The question is at which pressure the lattice parameter a of LaAl2 (cubic Laves) reaches 8.02 Å, within 0.01 Å. We answer it with r2SCAN calculations in VASP 6.6.1. Keep in mind that calculations are possible at 0, 1.5, 3, 4.5 and 6 GPa and at no other settings.

We start at 1.5 GPa and obtain 8.07 Å.

Known from physics: pressure usually shortens the lattice parameters. With the current value too high, the search moves to 3 GPa and obtains 8.02 Å.

The result is within the tolerance, which completes the search. In total we made two runs.